Locating a target band gap within crystals that contain titanium

Objective: identify which of 13 crystals that contain titanium has a band gap of 2.89 eV, within 0.10 eV. The band gap is calculated for one candidate at a time with PBEsol in Quantum ESPRESSO.

Table: mean nearest-neighbour distance of each candidate, taken from earlier calculations.

```
candidate      structure  mean nearest-neighbour distance (Å)
Ti4Ni3Ir          P4/mmm                                2.581
TiAlW4              Cmme                                2.693
Zr2TiSiO8          I-4m2                                1.783
TiZnO3               R3c                                1.889
Ti2SnPb3O9          P4mm                                2.039
BaSrHfTiO6        P4/mmm                                2.146
TiNiO3               R-3                                1.903
TiMoPb2O6         P4/mmm                                2.113
ZrHf2TiSe8         I-42m                                2.555
HfTiC2              Pmmn                                2.194
Ti2Al2NiCu2Pt      P-4m2                                2.571
TiZnO3              R-3c                                1.933
CaTiO3              Amm2                                1.961
```

The choice is guided by earlier results for crystals that contain titanium: in these, the band gap is mostly smaller where the mean nearest-neighbour distance is larger.

The first candidate is TiAlW4. Its band gap is 0.00 eV.

The value is too low. CaTiO3, with its smaller mean nearest-neighbour distance of 1.961 Å, is calculated next and yields 2.29 eV.

Since the value falls short of the target, the search moves to a smaller mean nearest-neighbour distance. Zr2TiSiO8, at 1.783 Å, gives 3.62 eV.

From a linear estimate, the target corresponds to a mean nearest-neighbour distance near 1.881 Å. TiZnO3 (R3c), with 1.889 Å, is the nearest remaining choice and gives 2.89 eV.

The search is complete: the crystal sought has been identified after four runs.